Which biaxial strain in the (0001) plane gives CsMgCl3 (P6_3/mmc) the minimum direct gap we want?

At which biaxial strain in the (0001) plane does the minimum direct gap of CsMgCl3 (P6_3/mmc) reach 5.196 eV, within 0.010 eV? I answer this with PBE calculations in FLEUR. Keep in mind that the calculations cover just -4.5, -3, -1.5 and 0 %. Values in between were not computed.

At 0 %, the first result is 5.121 eV. Too low on the first run, at a setting that cannot be pushed further: so the remaining candidates all lie on one side. The next run uses -1.5 % and gives 5.200 eV.

Close enough: the search finishes here, after two runs in total. Between the runs, an interpolation puts the exact value of 5.196 eV at about -1.42 %.